### Adjustment of pressure to a target band gap in CuAgCl2 (R-3m)

For CuAgCl2 (R-3m), the pressure is sought at which the band gap equals 0.39 eV within a tolerance of 0.01 eV. The calculations use PBE in FLEUR. Before these calculations, the structures were relaxed with PBEsol. At settings other than 0, 4, 8, 12 and 16 GPa, no runs could be done.

The first run, at 0 GPa, gives 0.16 eV. The first run was made at one end of the available range of settings, and its value was too low. Only settings on one side therefore remain, and the next run, at 4 GPa, gives 0.23 eV. A linear estimate from the last two results places the target near 13.1 GPa. The run is made at 12 GPa, the closest available setting, and yields 0.35 eV. Drawing a straight line through the two most recent results gives an estimate of about 14.7 GPa. At the nearest available setting, 16 GPa, the value is 0.40 eV. Since this value satisfies the tolerance, the search terminates after four runs.